Here is how I searched the 13 crystals that contain aluminium for one with a minimum direct gap of 2.8 eV, to within 0.2 eV. Each minimum direct gap was calculated separately with LAK in VASP. For the structures, I took the ones previously relaxed with PBEsol.

For every candidate the mean atomic mass was already available, as the table below shows.

| candidate | structure | mean atomic mass (u) |
|---|---|---|
| LaAlO3 | R-3c | 42.78 |
| SrZrAl2O6 | P4/mmm | 32.88 |
| Al2GaInN4 | Pm | 36.82 |
| AlIn2SbP2 | Imm2 | 73.39 |
| Al3Ga3P2N4 | Cm | 34.01 |
| Y3AlGa2N6 | Cm | 43.10 |
| Sc3AlInN5 | I4mm | 34.67 |
| Al2In4Sb3P3 | P3m1 | 80.95 |
| Al4GaInN6 | Cm | 31.38 |
| AlIn4As3P2 | C2 | 77.30 |
| Al2O3 | R-3c | 20.39 |
| AlIn3Cd2O8 | R-3m | 51.73 |
| InAlN2 | R-3m | 42.45 |

In earlier results for crystals that contain aluminium, the ones with a higher mean atomic mass mostly have a smaller minimum direct gap, so I picked candidates with that in mind.

For Al2GaInN4, the first one I calculated, the result was 2.5 eV.

This was too low, which called for a lower mean atomic mass. I chose Al3Ga3P2N4 at 34.01 u, and the result was 0.6 eV.

Contrary to the rule of thumb, Al3Ga3P2N4 took the value further from the target, which shows that the mean atomic mass does not decide everything. The search went on nonetheless. Since the result was below the target, I moved to Al2O3, with a lower mean atomic mass of 20.39 u, and got 7.3 eV.

A straight line through the last two results puts the target at a mean atomic mass of about 29.54 u. Of the crystals left, Al4GaInN6 comes nearest, at 31.38 u, and it gave 3.3 eV.

A linear estimate from the last two results gives a mean atomic mass of roughly 32.75 u, so I took SrZrAl2O6, the nearest of those left at 32.88 u, and got 2.8 eV.

That matches 2.8 eV, so this crystal is the one the search was after.